# Adjustment of biaxial strain in the (001) plane to obtain a given in-plane stress in Ge (diamond)

Calculations with SCAN in VASP 6.6.1 are used to identify the biaxial strain in the (001) plane that brings the in-plane stress of Ge (diamond) to -1.4 GPa, within 0.1 GPa. Results can be obtained at -1, -0.5, +0.5 and +1 %, and at no other settings.

At +1 %, the first run produces a value of 1.3 GPa. It is known that more stretching needs more tensile stress. As the value at this stage is too high, the search proceeds to -0.5 %, which gives -0.7 GPa. The last two runs, joined by a straight line, indicate the target at roughly -1.02 %. The closest setting that can be used is -1 %, where the result is -1.4 GPa. With this result the target of -1.4 GPa is met within the tolerance, and the search is complete.